Search for a target band gap among crystals of space group R3m

The aim is to find which of 8 crystals of space group R3m has a band gap of 1.340 eV, within 0.100 eV. The band gap is calculated for one candidate at a time with TASK in VASP 6.6.1. These calculations used structures relaxed in advance with HSE06.

The mean atomic mass of each candidate is already known and is listed below.

<table>
<tr><th>candidate</th><th>mean atomic mass (u)</th></tr>
<tr><td>Al3GaCd4As4S4</td><td>64.3</td></tr>
<tr><td>MnCd4Te4Se</td><td>109.4</td></tr>
<tr><td>GaBN2</td><td>27.1</td></tr>
<tr><td>MgZnSe2</td><td>61.9</td></tr>
<tr><td>InBN2</td><td>38.4</td></tr>
<tr><td>InAsO3</td><td>47.5</td></tr>
<tr><td>AlBN2</td><td>16.5</td></tr>
<tr><td>YAsO3</td><td>42.4</td></tr>
</table>

In selecting candidates, use was made of the observation that crystals of space group R3m with a higher mean atomic mass mostly have a smaller band gap, according to earlier results.

1. The first candidate is InAsO3, with a calculated band gap of 4.183 eV.
2. The value exceeds the target. The next candidate therefore has a higher mean atomic mass: Al3GaCd4As4S4, at 64.3 u, which gives 2.351 eV.
3. This result is too high, so a crystal with a higher mean atomic mass is taken next: MnCd4Te4Se, with 109.4 u. It gives 1.397 eV.

This crystal is therefore the one sought.